Goal: an effective electron mass of 1.197 mₑ, within 0.040 mₑ, among 9 crystals of four elements. Candidates are calculated singly with r2SCAN in the unnamed plane-wave code.

From earlier calculations, the candidates have the following band gaps:

| candidate | band gap (eV) |
|---|---|
| Ga2Cu2Te3S (C2) | 0.77 |
| K2AgSbCl6 (Fm-3m) | 1.58 |
| Ca2ScTaO6 (Fm-3m) | 3.73 |
| KScTi2O6 (Amm2) | 2.88 |
| AlGa2SbP2 (Imm2) | 1.08 |
| LuScTa2O8 (I-4m2) | 4.49 |
| Sn4TeSeS6 (R3m) | 0.58 |
| Sr2HfPbO6 (I4/m) | 2.95 |
| Si4Ge3CO16 (C2) | 5.29 |

Earlier results hold a useful trend for crystals of four elements. Their effective electron masses mostly rise with their band gaps, so a larger band gap points to a larger effective electron mass, and this guides the choice.

1. For the first candidate, Sn4TeSeS6, the result is 0.393 mₑ.
2. The value falls short of the target. A crystal with a larger band gap is next, K2AgSbCl6 with 1.58 eV, and it gives 0.365 mₑ.
3. For K2AgSbCl6, the result lies further from the target than before. This shows that the band gap does not determine everything. Next, with a larger band gap: Sr2HfPbO6 (2.95 eV), giving 0.412 mₑ.
4. Below the target: the next choice is LuScTa2O8, with a larger band gap of 4.49 eV, giving 1.221 mₑ.

The match is within the tolerance, so the search over crystals is complete.